At which strain along [11-20] under uniaxial stress does the uniaxial stress of Nb3W2Mo (P3m1) reach -3.1 GPa, within 0.3 GPa? We answer this with calculations using optB88-vdW in CP2K. Only the settings -1.6, -0.8, +0.8 and +1.6 % can be used for the runs, so we have to pick from this list.

Our first run is at +1.6 %. It gives 2.9 GPa. Our result is too high, so we need to move the setting. We know that more stretching needs more tensile stress. That points us to -0.8 %, which gives -1.6 GPa.

The linear estimate from the last two runs is about -1.60 %. The closest setting we can use is -1.6 %, which gives -3.2 GPa. This falls within the tolerance, so the search is finished.